Matching a required formation energy within crystals of space group P1

Among 9 crystals of space group P1, one with a formation energy of -1.9700 eV/atom (tolerance 0.0700 eV/atom) is sought. The formation energy is calculated candidate by candidate using PBEsol in VASP.

The mean nearest-neighbour distance of each candidate, known from earlier calculations, is listed below.

```
candidate       mean nearest-neighbour distance (Å)
Na2Ga2SiGe3O12                               1.7991
Zn4SiGe2SnN8                                 1.8779
Mg3Zn2GeO6                                   1.9511
Mg2InCuSe4                                   2.4830
Rb2ZnCdH4I6O2                                2.0452
MnReSb8                                      2.6004
AlGa3In8P12                                  2.4363
In12BiSb2As3P6                               2.5961
CdAg2HgAs2S6                                 2.3518
```

In earlier results for crystals of space group P1, those with a larger mean nearest-neighbour distance have mostly had a higher formation energy. This trend, which holds for crystals of space group P1, is used to guide the choice.

1. Starting with AlGa3In8P12, the result is -0.2638 eV/atom.
2. Since this lies above the target, the next candidate is Na2Ga2SiGe3O12, with a smaller mean nearest-neighbour distance of 1.7991 Å. It gives -2.0331 eV/atom.

With this result the crystal sought has been found, and the search ends.